Using UPET 0.3.1 with PET-MAD-S 1.6, we locate the biaxial strain in the (100) plane at which VWGe4 (C2/m) reaches a density of 10.017 g/cm³ to within 0.020 g/cm³. The available settings are limited to -2.4, -1.6, -0.8 and 0 %.

A first run at -1.6 % gives a value of 10.140 g/cm³. The current value is too high. Since stretching a crystal usually lowers its density, the next run uses 0 % and gives 9.891 g/cm³. A straight line through the last two runs reaches the target at about -0.81 %. The nearest available setting is -0.8 %, which gives 10.015 g/cm³. This lies within the tolerance of the target, and the search ends here.